It is asked which of 9 crystals that contain zinc has a width of the top valence band of 1.48 eV, within 0.08 eV. The width of the top valence band is calculated with PBEsol in the unnamed plane-wave code for one candidate at a time.

Values of the volume per atom are available from earlier calculations for all candidates and are summarised in the following table.

```json
[
  {"candidate": "ZnF2", "structure": "rutile", "volume per atom (Å³)": 11.60},
  {"candidate": "Zn2SnO4", "structure": "spinel", "volume per atom (Å³)": 11.50},
  {"candidate": "ZnS", "structure": "zinc blende", "volume per atom (Å³)": 19.21},
  {"candidate": "ZnGeAs2", "structure": "chalcopyrite", "volume per atom (Å³)": 22.36},
  {"candidate": "ZnS", "structure": "wurtzite", "volume per atom (Å³)": 19.23},
  {"candidate": "ZnSiP2", "structure": "chalcopyrite", "volume per atom (Å³)": 18.71},
  {"candidate": "ZnCu2GeS4", "structure": "I-4", "volume per atom (Å³)": 18.18},
  {"candidate": "ZnSnO3", "structure": "R-3", "volume per atom (Å³)": 11.41},
  {"candidate": "ZnGeP2", "structure": "chalcopyrite", "volume per atom (Å³)": 19.69}
]
```

Among crystals that contain zinc, earlier results indicate that the width of the top valence band is mostly larger where the volume per atom is larger. The candidates are selected with this in mind.

The search begins with ZnSnO3, and its width of the top valence band is found to be 0.27 eV.

Since the value falls short of the target, a candidate with a larger volume per atom is chosen, namely ZnCu2GeS4 (18.18 Å³). The calculation yields 0.99 eV.

The value is too low. The next candidate is therefore ZnGeP2, whose volume per atom is larger, at 19.69 Å³, and for which 1.50 eV is obtained.

With this, the crystal that was sought has been found.